**Tuning the transverse strain of Al4CuRh (I422) by strain along [110] under uniaxial stress**

Calculations with PBE in SIESTA are used to determine the strain along [110] under uniaxial stress at which Al4CuRh (I422) has a transverse strain of −0.564 %, within 0.060 %. Calculations are available only at -2, -1, +1 and +2 %, so the question can be answered only for these settings.

At −2 %, the initial calculation yields 0.639 %.

It is known that a crystal that is stretched in one direction usually shrinks across it. With the current value too high, the search therefore continues at +1 %, where the result is −0.303 %.

According to a linear estimate from the last two runs, the target lies at about +1.8 %. A run at the nearest available setting, +2 %, gives −0.583 %.

The result is close enough to the target value of −0.564 %, so the search ends after three runs.

The runs described above are listed below in the order in which they were carried out.

| strain (%) | transverse strain (%) |
|---|---|
| −2 | 0.639 |
| 1 | −0.303 |
| 2 | −0.583 |